Here the task is to find which thickness of a film with (11-20) faces gives SnPbSe2 (R-3m) an ionisation energy of 4.84 eV, within 0.02 eV, and r2SCAN calculations in the unnamed plane-wave code do the work. Keep in mind, though, that runs are possible at 4.3, 8.7, 13 and 17.3 Å and nowhere in between.

Beginning at 13 Å, the result is 4.58 eV. Too low, but one run alone doesn't show the direction, so we try 4.3 Å next and get 4.83 eV. That result is within the tolerance, and the search ends.